# Searching crystals that contain phosphorus for a given Young's modulus

The question is which of these 16 crystals that contain phosphorus has a Young's modulus of 109.0 GPa, within 5.0 GPa. The Young's modulus is calculated with SevenNet-0 in SevenNet 0.13.0, one candidate at a time.

For each candidate, the formation energy from earlier calculations is as follows.

```
candidate            formation energy (eV/atom)
Y3InP3N (P4/mmm)                        -1.0356
In4Sb2AsP (Pm)                          -0.1408
In4SbAsP2 (P-42m)                       -0.1637
Al6AsP5 (R3)                            -0.6209
TaNbP2 (Pmm2)                           -0.9248
Ga2In5As6P (R3m)                        -0.2460
AlGa3In6P10 (C2)                        -0.3044
AlGa2AsP2 (Cm)                          -0.4775
Nb2AsP (Imm2)                           -0.7844
In4Sb2AsP (Pc)                          -0.1410
AlTlAsP (P3m1)                          -0.1603
Sr2Pd4BiAsP2 (Amm2)                     -0.7594
CaIn2AsP (P6_3mc)                       -0.6016
Al3AsP2 (P3m1)                          -0.5938
Ti2Pb2P3F3 (Pmmm)                       -1.4356
Ru2AsP (Pmn2_1)                         -0.4500
```

For crystals that contain phosphorus, earlier results link a higher formation energy to a lower Young's modulus in most cases. This is used to pick the next candidate.

For Ru2AsP, the first candidate, the result is 101.6 GPa. Too low. The next candidate is AlGa2AsP2, whose formation energy is lower at -0.4775 eV/atom, and it gives 84.5 GPa. This run on AlGa2AsP2 did not follow the expected trend, so the formation energy is not the only thing that counts. The search continues. Since the value falls short, a candidate with a lower formation energy comes next. That is Sr2Pd4BiAsP2 (-0.7594 eV/atom), which gives 44.8 GPa. Against the rule of thumb, Sr2Pd4BiAsP2 took the value further from the target. Clearly the formation energy does not decide everything, and the search continues. To bring the value up, the next candidate has a lower formation energy: Y3InP3N (-1.0356 eV/atom). The result is 109.4 GPa. That result is within the tolerance of the target, so this is the crystal the search was after.